Searching among point defects in crystals that contain tellurium for a prescribed change in volume per atom

There are 10 point defects in crystals that contain tellurium to choose from, and the aim is a change in volume per atom of 3.890 %, within 0.200 %. Each candidate's change in volume per atom is computed separately at the rev-vdW-DF2 level in VASP. For each candidate the distance to the site's neighbours has been computed before, and the results are set out here.

```
candidate   crystal structure                                                              defect  mean distance to neighbours (Å)
TiMoTe2Se2               P3m1                                           P-doped, cell of 24 atoms                           2.3969
WMoTe2S2                P-6m2                                          Sb-doped, cell of 24 atoms                           2.6350
W3MoTe2Se6               P3m1                                          Sb-doped, cell of 36 atoms                           2.8866
AlGe2SbTe5               P3m1                                           I-doped, cell of 36 atoms                           3.1158
ZrPtTe2S2                  Pm                                          Br-doped, cell of 24 atoms                           2.7231
NbWTeSe3                 P3m1  As-doped, −1% biaxial strain in the (0001) plane, cell of 24 atoms                           2.5368
WMoTe2Se2                P3m1                                           I-doped, cell of 36 atoms                           2.7681
Ge3SnTeSe3                 Pm                                                             16.7% P                           2.4582
TiTeSe                  P-6m2                                                              25% Nb                           2.6337
TaWTe4                  P-6m2                                          Bi-doped, cell of 24 atoms                           3.0281
```

For point defects in crystals that contain tellurium, previous results indicate that the change in volume per atom tends to be larger when the distance to the site's neighbours is larger. This tendency informs which candidate is tried.

Starting with As-doped NbWTeSe3, one obtains a change in volume per atom of -0.950 %. To raise the result, a candidate with a larger distance to the site's neighbours is needed, and Bi-doped TaWTe4 (3.0281 Å) is calculated next, giving 3.961 %. The result agrees with the target of 3.890 % to within the tolerance, so this crystal is the one required.